Worked example: the pressure at which Ba2Bi2O5 (P2_1/c) reaches a given band gap

For Ba2Bi2O5 (P2_1/c) we seek the pressure that brings its band gap to 2.76 eV, allowing a tolerance of 0.01 eV. The calculations are run with HSE06 in VASP. All geometries were taken from earlier relaxations with r2SCAN. Only the settings 0, 1.5, 3 and 4.5 GPa can be computed. Intermediate values are not available.

We begin at 0 GPa and obtain 2.94 eV. The opening run, at an extreme setting, gave too high a value. That leaves settings on a single side. Next is 3 GPa, with a result of 2.77 eV. This meets the target of 2.76 eV within the tolerance, and the search ends after two runs.